Identifying a crystal with a prescribed change in volume per atom among lead-doped crystals

We searched among 14 lead-doped crystals for one with a change in volume per atom of 3.4 %, within 0.2 %, calculating the change in volume per atom with MACE-MPA-0 in MACE for one candidate at a time.

The table below lists the distance to the site's neighbours of each candidate, as known from earlier calculations.

| candidate | crystal structure | defect | mean distance to neighbours (Å) |
|---|---|---|---|
| LaBiTeO2 | I4mm | Pb-doped, cell of 25 atoms | 2.609 |
| AlGa2InSb4 | Pm | Pb-doped, cell of 32 atoms | 2.922 |
| GaInSb2 | R3m | Pb-doped, cell of 32 atoms | 2.934 |
| TaAlB4 | Pmmm | Pb-doped, cell of 24 atoms | 2.619 |
| Al5Mo | P6_322 | Pb-doped, cell of 36 atoms | 2.874 |
| AlGa2N3 | Cmc2_1 | Pb-doped, cell of 24 atoms | 2.181 |
| Al3Pt2 | P-3m1 | Pb-doped, cell of 45 atoms | 2.949 |
| GaN | zinc blende | Pb-doped, cell of 32 atoms | 2.203 |
| KY2CuS4 | Cmcm | Pb-doped, cell of 32 atoms | 2.722 |
| AlCoCu | half-Heusler | Pb-doped, cell of 24 atoms | 2.539 |
| AlInP2 | P-4m2 | Pb-doped, cell of 32 atoms | 2.679 |
| Ti2ReB2 | P4/mbm | Pb-doped, cell of 30 atoms | 2.716 |
| AlGaO3 | R32 | Pb-doped, cell of 40 atoms | 2.194 |
| GeTe | R3m | Pb-doped, cell of 54 atoms | 3.206 |

Since earlier results for lead-doped crystals show that a smaller change in volume per atom is mostly found where the distance to the site's neighbours is larger, the search was directed accordingly. The first candidate, Pb-doped Ti2ReB2, gives a change in volume per atom of 2.5 %. As the value lies below the target, the search continued with Pb-doped AlCoCu, which has a smaller distance to the site's neighbours of 2.539 Å and gives 3.3 %. This candidate is accordingly the crystal in question, which brought the search to an end.